For YNbO4 (P2_1), the pressure is sought at which the lattice parameter c equals 5.201 Å within 0.007 Å. All runs use PBEsol in Quantum ESPRESSO. The data cover the settings 0, 1.5, 3 and 6 GPa and no others.

A first calculation at 0 GPa returns 5.336 Å.

At this point the value is too high. From physics, pressure usually shortens the lattice parameters, so 1.5 GPa comes next, with a result of 5.305 Å.

A straight line through the last two runs reaches the target at about 6.5 GPa. The nearest available setting is 6 GPa, which gives 5.198 Å.

With 5.198 Å at 6 GPa, the 5.201 Å target is reached after three runs.